## Finding the right effective hole mass among crystals of three elements

Which of these 11 crystals of three elements has an effective hole mass of 1.165 mₑ, give or take 0.040 mₑ? We work through them one by one with PBEsol+U runs in SIESTA. The structures used here were relaxed with PBE first.

Earlier calculations give the band gap for all candidates, collected in this table.

```
candidate       band gap (eV)
SiGeO4 (P-3m1)          3.429
PbZrO3 (I4/m)           2.310
HfPbO3 (I4/m)           2.327
PbTiO3 (I4/m)           2.659
HfSn3O8 (P2/m)          1.057
SnPbO3 (I4/m)           1.347
SnSiO4 (P-3m1)          1.401
HfGe3O8 (P2/m)          1.016
HfTi3O8 (P2/m)          2.146
TiSiO4 (P-3m1)          3.513
FeHO2 (Pnma)            1.917
```

Among crystals of three elements, a larger band gap mostly goes with a smaller effective hole mass in earlier results. We use that to guide the choice. We started with PbTiO3. Its effective hole mass comes out at 1.326 mₑ. Too high, so we chose SiGeO4, with a larger band gap of 3.429 eV. It gives 1.808 mₑ. The result for SiGeO4 goes against the guide, so there is more at play than band gap. We keep going. Since the value exceeds the target, the next candidate is TiSiO4, whose band gap is larger at 3.513 eV. Its result is 1.201 mₑ. That matches 1.165 mₑ within the tolerance, so this is our crystal.